I wanted to find the biaxial strain in the (001) plane at which BiVO4 (I4_1/amd) has a minimum direct gap of 2.79 eV (tolerance 0.02 eV), so I ran SIESTA with LDA at several settings. I should mention that the geometries were relaxed beforehand with PBE. Runs are possible only at -2.4, -1.2, 0, +1.2 and +2.4 %.

The first calculation was at 0 %. It came out at 2.65 eV. The value was below the target. Since a single run doesn't show the direction, I made a second one at +2.4 %, which gave 2.85 eV.

From a linear estimate based on the last two results, the target should lie near +1.7 %. I ran the closest available setting, +1.2 %, and got 2.75 eV. I ended without a setting that works. +1.2 % and +2.4 % are adjacent settings whose results bracket 2.79 eV, yet both miss the tolerance. +1.2 % comes closest at 2.75 eV, and interpolating linearly puts the target near +1.7 %.